Selecting among crystals that contain aluminium by formation energy

Which of 14 crystals that contain aluminium has a formation energy of −0.4708 eV/atom, within 0.0700 eV/atom? To answer this, the candidates are calculated one at a time with PBEsol in Quantum ESPRESSO. For each candidate, the known mean atomic mass is listed below.

\begin{tabular}{lrr}
\hline
candidate & structure & mean atomic mass (u) \\
\hline
AlGa4In3As8 & Pm & 78 \\
YAlN2 & R-3m & 36 \\
AlGa2In2BAs6 & Cm & 71 \\
Al2PN & R-3m & 25 \\
Sc5AlN6 & P-6m2 & 28 \\
AlIn2B3As6 & Cm & 62 \\
AlGa2BN4 & P-42m & 29 \\
AlIn2PN2 & I-4m2 & 53 \\
Al2CoRu & Heusler & 53 \\
AlGa2InSb4 & Pm & 96 \\
YAl2N3 & P-3m1 & 31 \\
TiNb2Al9 & C2/m & 40 \\
Al2GaB2N5 & R3m & 22 \\
Al4CO4 & Cmc2\_1 & 20 \\
\hline
\end{tabular}

The choice is guided by earlier results. For crystals that contain aluminium, those with a higher mean atomic mass mostly show a higher formation energy.

The first calculation is for AlGa2BN4. Its formation energy is −0.8190 eV/atom. Since this is too low, TiNb2Al9 is chosen next. Its mean atomic mass, 40 u, is higher. It gives −0.4261 eV/atom. This is the crystal that was looked for. The search ends here.